Here 11 crystals of four elements are checked one at a time for a net spin moment per atom of 0.70 μB, to within 0.06 μB, using vdW-DF-C09 in SIESTA 5.4.2. Relaxation of the structures was done separately, with PBEsol. For reference, the table below gives the density of states near the Fermi level of the candidates, taken from earlier calculations.

| candidate | structure | DOS within 0.2 eV of the Fermi level (states/eV per atom) |
|---|---|---|
| La2TiCoO6 | Fm-3m | 0.22 |
| CoAgAu2Sn4 | P2/m | 0.58 |
| FeRuAs2O6 | R3m | 0.63 |
| TiNbCrN3 | P3m1 | 0.40 |
| MgCdCu2O4 | R3m | 0.71 |
| AlRuBi2O6 | R-3 | 0.44 |
| Ba2NbFeO6 | P4/mmm | 0.26 |
| MnCoNiPd | P4mm | 1.03 |
| MnCoPdPt | P4mm | 0.93 |
| RbKCr2O3 | R-3m | 0.75 |
| Sr2RuSnO6 | I4/m | 0.49 |

For crystals of four elements, the density of states near the Fermi level and the net spin moment per atom have mostly risen together in earlier results. So we pick candidates with that in mind.

The search opens with RbKCr2O3, whose net spin moment per atom is 0.96 μB. The result is too high. We move to CoAgAu2Sn4, whose density of states near the Fermi level is lower at 0.58 states/eV per atom, and get 0.00 μB. Drawing a straight line through the last two results, the target should lie near a density of states near the Fermi level of 0.70 states/eV per atom. The closest remaining candidate is MgCdCu2O4 (0.71 states/eV per atom), which gave 0.00 μB. After three runs, nothing fits. Judging from the results and the search rule, the density of states near the Fermi level we need should lie between 0.71 states/eV per atom and 0.75 states/eV per atom, and no candidate left to try has a value there. Nearest was RbKCr2O3, with 0.96 μB.